## Screening crystals that contain tin for a chosen bulk modulus

With MACE-MPA-0 in MACE, the bulk modulus of 10 crystals that contain tin is calculated in turn to find one within 5 GPa of 92 GPa.

Known values of volume per atom from earlier calculations:

```
candidate,volume per atom (Å³)
AuPd3Sn4 (C2/m),21.509
Fe3Mo3Sn2 (P-6m2),15.569
HfSiGeSnO8 (C2),19.322
Ti3Fe3Sn2 (P-6m2),16.198
SnPb4Te2Se3 (R3m),31.680
ZnAg2SnO4 (P-3m1),14.522
ZrHfSi4Sn2O16 (P-4m2),11.091
In2Ni2SnSb (P-4m2),20.572
Ti2SnPb3O9 (Pm),14.716
Ta3Nb3Sn2 (Pmm2),18.767
```

Earlier results for crystals that contain tin show that those with a larger volume per atom mostly have lower values of bulk modulus. This guides the choice. For HfSiGeSnO8, the first candidate, the bulk modulus is 13 GPa. Too low. Moving to a smaller volume per atom, the next candidate is ZrHfSi4Sn2O16 (11.091 Å³), which yields 201 GPa. Through the last two results, a straight line meets the target near a volume per atom of 15.863 Å³. Fe3Mo3Sn2, with 15.569 Å³, is closest of those left and gives 118 GPa. By a straight line through the last two points, the target lies at a volume per atom near 16.972 Å³. The closest candidate left, Ti3Fe3Sn2 at 16.198 Å³, yields 91 GPa. This crystal is the one looked for, found after four runs.